Biaxial strain in the (001) plane required for a target minimum direct gap in ZnGa2CdCu2S6 (P1)

The aim is to find the biaxial strain in the (001) plane at which ZnGa2CdCu2S6 (P1) has a minimum direct gap of 0.41 eV, to within 0.01 eV. Calculations were performed with PBEsol using the unnamed plane-wave code. Results exist for the settings -2.4, -1.2, 0, +1.2 and +2.4 % only. Intermediate settings were not computed.

Starting at +2.4 %, the value obtained is 0.34 eV. A value that is too low at the outermost setting leaves only one direction open. This was the outcome of the first run, and the search continued with +1.2 %, which gave 0.40 eV. This value lies within the tolerance of the target, and the search stops after two runs.